### Finding the strain along [001] under uniaxial stress at which ScN (rock salt) reaches a target mean nearest-neighbour distance

We sought the strain along [001] under uniaxial stress at which the mean nearest-neighbour distance of ScN (rock salt) reaches 2.227 Å, within 0.001 Å, using AM05 calculations in Quantum ESPRESSO 7.5. Within this study, runs can be made at 0, +1, +2 and +3 % and at no other setting.

We started at 0 %, which gives 2.235 Å. +1 % was tried next, because the first run, made at the end of the range of settings, gave a value that was too high and left candidates on one side only. It gave 2.231 Å.

A straight line through the last two runs reaches the target at about +2.0 %. The nearest available setting, +2 %, gives 2.227 Å. The result agrees with the target of 2.227 Å within the tolerance, so the search stopped here.